### The shear modulus of crystals of space group P-6m2 and how to select by it

We want to find, among 12 crystals of space group P-6m2, a crystal with a shear modulus of 224.0 GPa, allowing 8.0 GPa either way. The shear modulus is calculated one candidate after another with PBEsol in Quantum ESPRESSO.

We start from what earlier calculations have already established, namely the volume per atom of each candidate, given in the table that follows.

| candidate | volume per atom (Å³) |
|---|---|
| SiC | 10.9 |
| TiMoN2 | 9.6 |
| Ta2NbN3 | 10.6 |
| CsSr2AsI2 | 39.4 |
| Sc7Ti | 22.5 |
| VW3N4 | 9.7 |
| Ca3SeS2 | 23.5 |
| TiVC2 | 11.0 |
| Ta2NbCN2 | 10.8 |
| Ba3SeS2 | 32.9 |
| LaYO3 | 20.3 |
| W2MoN3 | 10.0 |

For crystals of space group P-6m2, earlier results indicate that volume per atom and shear modulus mostly run against each other. A larger volume per atom tends to mean a smaller value of shear modulus, and we let this steer the search. For Sc7Ti, our first candidate, the result is 36.1 GPa. Since the result is too low, we choose TiMoN2, whose volume per atom of 9.6 Å³ is smaller. The calculation gives 227.8 GPa. With this result the search ends, since the crystal matches the target of 224.0 GPa.